The question is at which biaxial strain in the (0001) plane the volume per atom of Cu (hcp) comes to 11.805 Å³ to within 0.030 Å³. It is answered by calculations with PBEsol in VASP 6.6.1. The available settings are limited to 0, +1.5, +3 and +4.5 %, and each run uses one of these.

Starting at 0 %, the calculation yields 11.363 Å³. The current result is too low. It is known that stretching a crystal usually gives it more volume, so the search moves to +1.5 %, where the value is 11.593 Å³.

The last two runs, joined by a straight line, place the target at about +2.9 %. At +3 %, the nearest setting available, the result is 11.810 Å³. The value is within the tolerance, which ends the search after three runs.